Finding a crystal with a chosen mean nearest-neighbour distance among crystals of space group I4_1md

This part records a search among 10 crystals of space group I4_1md for a mean nearest-neighbour distance of 2.552 Å, within 0.020 Å. Each candidate was calculated on its own with SevenNet-0 in SevenNet. I already had the mean atomic mass of each candidate. The list follows.

```
candidate  mean atomic mass (u)
TaCrO4                    49.49
IrWO4                     73.34
VMoB2                     42.13
NbN                       53.46
NbAs                      83.91
WP                       107.41
NbP                       61.94
MoAs                      85.44
Ti4CO                     36.58
RuWO4                     58.15
```

I chose candidates using a trend from earlier results for crystals of space group I4_1md. Within this group, a higher mean atomic mass is mostly accompanied by a larger mean nearest-neighbour distance.

For the first candidate, IrWO4, I obtained 1.996 Å. The result was below the target, so the next run was MoAs, with its higher mean atomic mass of 85.44 u. It gave 2.557 Å. This crystal is the one I was looking for, so the search ends here.